A crystal is sought among 12 crystals that contain indium whose minimum direct gap lies within 0.050 eV of 1.190 eV. The candidates are calculated in turn with r2SCAN+D4, run in the unnamed plane-wave code. Earlier calculations have already determined the formation energy of each candidate. These values are listed here.

```
candidate          formation energy (eV/atom)
GaIn2N3 (P3m1)                         -0.255
Al3In2As3P2 (R3m)                      -0.510
Ga5InN6 (P3m1)                         -0.578
CuInS2 (P6_3/mmc)                      -0.575
In2O3 (Ia-3)                           -1.900
Be2InCuS4 (I-42m)                      -0.951
GaInCu2O4 (P-6m2)                      -1.390
In6Te2Se3S (Cm)                        -0.604
GaIn2As2P (Cm)                         -0.391
InCuBr4 (P2/m)                         -0.916
Ga3InSe4 (P3m1)                        -0.658
InCuI4 (P2/m)                          -0.643
```

For crystals that contain indium, earlier results suggest that a higher formation energy usually comes with a smaller minimum direct gap, so the choice follows that trend.

First, GaIn2N3 is calculated, with a minimum direct gap of 0.278 eV. The result is below the target. The next candidate should have a lower formation energy, and Be2InCuS4 (formation energy -0.951 eV/atom) gives 2.107 eV. Joining the last two results by a straight line gives a formation energy of about -0.602 eV/atom for the target. Among those left, In6Te2Se3S is closest, at -0.604 eV/atom, and it gives 0.840 eV. A straight line through the last two results puts the target at a formation energy of about -0.700 eV/atom. Of the remaining candidates, Ga3InSe4 comes nearest (-0.658 eV/atom) and gives 1.174 eV. In total four runs were needed, and the crystal found is Ga3InSe4, with 1.174 eV.